Using Quantum ESPRESSO with PBEsol, we search for the biaxial strain in the (110) plane at which the minimum direct gap of Sc2CuAgCl8 (P-4) equals 2.10 eV to within 0.01 eV. Calculations can be run only at the settings 0, +1.5, +3 and +4.5 %.

We begin at 0 %, which gives 2.28 eV. Too high at the first, end-of-range setting. That leaves settings on one side only. The next, +3 %, gives 2.15 eV. A straight line through the last two runs reaches the target at about +4.2 %. The nearest setting available is +4.5 %, which gives 2.09 eV. This value is close enough to the target, so the search is finished.